### Which biaxial strain in the (0001) plane gives the wanted Fermi velocity for NiTe2 (CdI2 type)

The Fermi velocity of NiTe2 (CdI2 type) should come to 6.0 ×10⁵ m/s, within 0.1 ×10⁵ m/s. I searched for the biaxial strain in the (0001) plane that does this, using LDA in FLEUR MaX-R8.1. All crystal structures come from an earlier relaxation with PBE+D3(BJ). The calculations can only be done at -2, -1, 0, +1 and +2 %, so those are the values to pick from.

I started at 0 %. That gave 6.3 ×10⁵ m/s.
That is too high. One run doesn't tell which way to go, so I ran a second one at −2 %. It gave 6.5 ×10⁵ m/s.
Drawing a straight line through the last two points gives about +3.0 %. The closest I could run was +2 %, which gave 6.0 ×10⁵ m/s.
This lies within the tolerance of the target. The search took three runs.